## Adjusting pressure to reach a specified lattice parameter c in CF4 (C2/c)

The aim is to find the pressure at which CF4 (C2/c) has a lattice parameter c of 7.67 Å, within 0.04 Å. Each run is an r2SCAN+D3(BJ) calculation in the unnamed code. Calculations are limited to 0, 1, 2, 3 and 4 GPa.

The first run, at 0 GPa, gives 8.27 Å.

Value too high. The correction follows from the fact that pressure usually shortens the lattice parameters, so 2 GPa is run next and gives 7.78 Å.

The last step went in the right direction but not far enough. The next run, at 3 GPa, goes further and gives 7.65 Å.

That meets the target of 7.67 Å. Search complete.